This section searches 14 crystals of space group R3 that contain oxygen for a longitudinal speed of sound of 5.045 km/s, with a tolerance of 0.080 km/s. The calculations use CHGNet 0.3.0 in the chgnet package and proceed candidate by candidate.

The following table gives the mean nearest-neighbour distance of the candidates. The values come from earlier calculations.

\begin{tabular}{lr}
\hline
candidate & mean nearest-neighbour distance (Å) \\
\hline
ScFe2BiO6 & 2.048 \\
InNi2PO6 & 1.844 \\
LaFe2BiO6 & 2.087 \\
ScFeBi2O6 & 2.098 \\
Hf2FeNiO6 & 2.054 \\
ZrFe2PbO6 & 2.059 \\
Li2NbVO6 & 1.882 \\
HfTiNi2O6 & 1.980 \\
Fe3TeO6 & 2.033 \\
InNi2AsO6 & 1.938 \\
MgTi2NiO6 & 1.915 \\
BaZrFe2O6 & 2.075 \\
AlFe2BiO6 & 1.998 \\
Mn2InBiO6 & 2.052 \\
\hline
\end{tabular}

Among crystals of space group R3 that contain oxygen, a larger mean nearest-neighbour distance has in earlier results mostly gone together with a lower longitudinal speed of sound. The search draws on this tendency.

The search starts with HfTiNi2O6. The result is 5.602 km/s.

Since the value is too high, the next candidate should have a larger mean nearest-neighbour distance. For Fe3TeO6 (2.033 Å), the result is 5.125 km/s.

The tolerance is satisfied. The search ends with this crystal.